I want to find the pressure at which Pd3PtSi2Ge2 (Pm) has a mean nearest-neighbour distance of 2.4452 Å, within 0.0008 Å. For this I use r2SCAN in VASP 6.6.1. Keep in mind that the only settings I am able to compute are 0, 2, 4 and 6 GPa.

At 0 GPa I obtain 2.4502 Å. The current result is too high. I use the fact that pressure usually brings the atoms closer together, so 4 GPa is the natural next step. It gives 2.4400 Å. A linear estimate based on the last two runs points to about 2.0 GPa. At 2 GPa, the nearest available setting, the result is 2.4450 Å. This is close enough to the target of 2.4452 Å, and the search ends after three runs.

The table below lists all the runs I have just described, in the order in which I made them.

```
pressure (GPa)  mean nearest-neighbour distance (Å)
0                                            2.4502
4                                            2.4400
2                                            2.4450
```